At which share of P replaced by N does the lattice parameter c of Al2AsP (P3m1) reach 5.86 Å, within 0.03 Å? I answer this with LDA calculations in CP2K. For this exercise, runs are possible at 0, 33.3, 66.7 and 100 % only.

I begin with 66.7 %, which yields 5.98 Å. Too high, but from one point I do not know which way to move. A second run at 0 % gives 6.42 Å. I fit a straight line to the last two runs and read off about 85 %. The run at 100 %, the nearest available setting, gives 5.86 Å. With 5.86 Å at 100 %, I have reached 5.86 Å within the tolerance, after three runs.